At which pressure does the volume per atom of CoSe (NiAs type) come to 13.684 Å³, within 0.020 Å³? This is determined by calculations with PBEsol in VASP. The search is confined to 0, 1.5, 3 and 6 GPa, since runs are possible at these settings only.

Starting at 0 GPa, the result is 13.932 Å³. The result so far is too high, and pressure lowers the volume per atom. On that basis the search continues with 1.5 GPa, which returns 13.804 Å³. A straight line through the two latest points meets the target near 2.9 GPa, so 3 GPa is chosen. Result: 13.680 Å³. That meets the target of 13.684 Å³ within the set tolerance, so no further runs are needed.